The question here is which of 9 films that contain tellurium has an electron affinity of 4.034 eV, within 0.040 eV. The electron affinity was calculated with AM05 in SIESTA, for one candidate at a time. The geometries entering these calculations come from a prior relaxation with PBEsol. Earlier calculations give the band gap of every candidate. These values are collected in the table below.

| candidate | crystal structure | film | band gap (eV) |
|---|---|---|---|
| Cd3Te2Se(100) | I-4m2 | 6.8 Å | 1.584 |
| Zn5Te2Se2S(11-20) | R3m | 4.1 Å | 3.055 |
| YInTeSe(11-20) | R3m | 4.2 Å | 1.762 |
| Ge3TeSeS(11-20) | P3m1 | 9.9 Å | 0.618 |
| ScZn2Te3H(11-20) | P-6m2 | 9.7 Å | 0.579 |
| SnPb2TeSe2(010) | Imm2 | 6.2 Å | 0.978 |
| Cd2Hg2Te3Se(11-20) | P3m1 | 11.3 Å | 1.083 |
| CdHg2Te3(010) | Imm2 | 13.8 Å | 0.848 |
| GeSn4Te4Se(11-20) | R3m | 6.5 Å | 0.381 |

In earlier results for films that contain tellurium, the band gap and the electron affinity mostly move in opposite directions, so that a larger band gap goes with a smaller electron affinity. We use this to pick candidates. The first candidate is SnPb2TeSe2(010), whose electron affinity comes out as 3.219 eV. Since the result is too low, we moved to a smaller band gap and calculated GeSn4Te4Se(11-20) (0.381 eV), obtaining 4.037 eV. This crystal satisfies the target of 4.034 eV, which ends the search.